Among 11 bismuth-doped crystals, a crystal with a change in volume per atom of 5.083 %, within 0.200 %, is sought. Each candidate is calculated in turn with PBEsol using VASP. Previously calculated values of distance to the site's neighbours are as follows.

```
candidate   crystal structure                                                                defect  mean distance to neighbours (Å)
Si9Ge                     I-4                                            Bi-doped, cell of 40 atoms                           2.6523
SnPb3Te4                  R3m                                            Bi-doped, cell of 32 atoms                           3.2162
Sn3TeSe2                P-3m1                                            Bi-doped, cell of 24 atoms                           3.0885
MnO                      R-3m  Bi-doped, −3.6% biaxial strain in the (0001) plane, cell of 28 atoms                           2.3489
BaSrZrTiO6              F-43m                                            Bi-doped, cell of 40 atoms                           2.1709
Ti3VO8                   Cmmm                                            Bi-doped, cell of 24 atoms                           2.2495
PtRhO4                   Cmmm                                            Bi-doped, cell of 24 atoms                           2.1275
SiGe5N8                  R-3m                                            Bi-doped, cell of 28 atoms                           2.1207
ZnSnO3                   C2/m                                            Bi-doped, cell of 30 atoms                           2.2254
Mg3Zn2O5               I4/mmm                                            Bi-doped, cell of 50 atoms                           2.3141
Cu2Sb                  P4/nmm                                            Bi-doped, cell of 24 atoms                           2.8090
```

As a guide, earlier data on bismuth-doped crystals show that the change in volume per atom is mostly smaller for those whose distance to the site's neighbours is larger.

The calculation for Bi-doped Cu2Sb, chosen first, gives a change in volume per atom of 1.142 %. The result is too low. The next candidate, Bi-doped BaSrZrTiO6, has a smaller distance to the site's neighbours (2.1709 Å) and gives 3.080 %. Since the value falls short of the target, a crystal with a smaller distance to the site's neighbours is chosen next. This is Bi-doped SiGe5N8, at 2.1207 Å, which gives 5.566 %. The value lies above the target, so Bi-doped PtRhO4, whose distance to the site's neighbours is larger at 2.1275 Å, is calculated next. It gives 5.135 %. The search ends here, since this crystal meets the target within the tolerance.